**Adjusting number of layers in MoSe2 (P6_3/mmc) until the minimum direct gap matches the target**

Question for this entry: at which number of layers does the minimum direct gap of MoSe2 (P6_3/mmc) come to 1.476 eV (within 0.004 eV)? I answer it with LDA (VWN) runs in FLEUR. The structures are not relaxed at this level. I took them from a PBE+D3(BJ) relaxation done beforehand. Runs are possible at 1, 2, 3 and 5 layers and at no other setting.

Run 1 at 2 layers: 1.514 eV. Above target. One run is not enough to choose a direction, so next is 1 layer, giving 1.557 eV. Further from the target than before. On the other side, 3 layers gives 1.490 eV. Right direction, not far enough. Next is 5 layers, further on, which gives 1.474 eV. Close enough to 1.476 eV. Search done.